The question is which of these 8 crystals that contain gallium has a mean nearest-neighbour distance of 1.9908 Å, within 0.0200 Å. The mean nearest-neighbour distance is calculated with revPBE+D3 in GPAW, one candidate at a time. Every candidate has a known mean atomic mass, shown in the following table.

| candidate | structure | mean atomic mass (u) |
|---|---|---|
| GaN | wurtzite | 41.9 |
| GaInSbP | R3m | 84.3 |
| GaAlP2 | Pmc2_1 | 39.7 |
| GaAlN2 | Pmc2_1 | 31.2 |
| Ga2SeS | P6_3mc | 62.6 |
| GaSBr | Pmmn | 60.6 |
| GaAlAs2 | Pmc2_1 | 61.6 |
| GaN | zinc blende | 41.9 |

Earlier results for crystals that contain gallium show that those with a higher mean atomic mass mostly have a larger mean nearest-neighbour distance. That guides the choice of the next candidate.

The first candidate is GaInSbP, with a mean nearest-neighbour distance of 2.5046 Å. The last result lies above the target. Going to a lower mean atomic mass, the choice is GaN (zinc blende) with 41.9 u, giving 1.9794 Å. With this result inside the tolerance, the search is complete after two runs.